# Search among crystals that contain oxygen for a target band gap

Calculations with revPBE+D3(BJ) in CP2K are made for one candidate after another, to find which of 14 crystals that contain oxygen has a band gap of 1.51 eV within 0.20 eV.

The following table lists the mean atomic mass of each candidate, which is already known.

| candidate | mean atomic mass (u) |
|---|---|
| SnO2 (I4_1/amd) | 50.2 |
| Cd2As2O7 (C2/m) | 44.2 |
| CeO2 (fluorite) | 57.4 |
| MgGeO3 (R-3) | 29.0 |
| KSrCO3F (P-6m2) | 29.4 |
| Sr3PbO (Pm-3m) | 97.2 |
| GeSnS2O2 (Cmmm) | 47.9 |
| SiO2 (I4_1/amd) | 20.0 |
| Si2GeSnO8 (Pmmm) | 31.3 |
| Ge3SnO8 (C222) | 38.7 |
| CuIO4 (I-42m) | 42.4 |
| La2MgBiO6 (R-3) | 60.7 |
| Si2N2O (Cmc2_1) | 20.0 |
| AlInO3 (P6_3/mmc) | 38.0 |

Earlier results for crystals that contain oxygen show that those with a higher mean atomic mass mostly have a smaller band gap. This guides the choice of candidates. First, La2MgBiO6 is calculated, giving 0.00 eV. This is too low, so a crystal with a lower mean atomic mass is taken next: GeSnS2O2, whose mean atomic mass is 47.9 u. It gives 0.00 eV. As the value is below the target, KSrCO3F is tried next, having a lower mean atomic mass (29.4 u). It yields 4.41 eV. The last two results, joined by a straight line, point to a mean atomic mass near 41.6 u. The closest remaining candidate, CuIO4 (42.4 u), gives 0.00 eV. From a straight line through the last two points, a mean atomic mass of about 37.9 u is expected to meet the target. AlInO3 comes closest at 38.0 u and gives 2.31 eV. As the value is above the target, Ge3SnO8 is tried next, having a higher mean atomic mass (38.7 u). It yields 1.37 eV. This crystal is the one sought, and the search ends here.